The goal is the pressure at which GaN (P-6m2) has a volume per atom of 9.98 Å³, to within 0.02 Å³. Each run uses PBEsol in the unnamed plane-wave code. The choice of setting is limited to -2, -1, 0, 0.3, 0.7, 1.5, 3, 5, 7.5 and 10 GPa.

A first calculation at 3 GPa gives 9.79 Å³. So far the result is too low. We know that pressure lowers the volume per atom. That points to 0.7 GPa, which gives 9.90 Å³. Assuming a straight line through the last two runs, the target falls at about −0.97 GPa. The nearest setting, −1 GPa, gives 9.99 Å³. This is within the tolerance. The search ends.